Which of 12 crystals of space group Fmmm has a maximum atomic spin moment of 1.95 μB within 0.09 μB? To answer this, the maximum atomic spin moment was calculated candidate by candidate using PBE in VASP 6.6.1. Values of the mean nearest-neighbour distance from earlier calculations are collected below for all candidates.

\begin{tabular}{lr}
\hline
candidate & mean nearest-neighbour distance (Å) \\
\hline
MnFeB & 2.1412 \\
NbFeB & 2.3078 \\
SrCo2CO & 2.0283 \\
FeWB & 2.2937 \\
Fe4Co & 2.4537 \\
FeCoB & 2.1307 \\
TiTaN2O & 2.0306 \\
Mn2AlIn3Co2 & 2.7220 \\
Fe2Ru & 2.4773 \\
MnSnBi & 2.9071 \\
MnFe4Co6Ni5 & 2.4708 \\
FePtB & 2.2937 \\
\hline
\end{tabular}

Among crystals of space group Fmmm, a larger mean nearest-neighbour distance has mostly gone with a larger maximum atomic spin moment in earlier results, and the selection was made accordingly.

The first candidate is TiTaN2O, with a maximum atomic spin moment of 0.88 μB. The value lies below the target. FeWB, whose mean nearest-neighbour distance is larger at 2.2937 Å, was calculated next and gives 1.95 μB. With this result within the tolerance, the search is complete. It required two runs.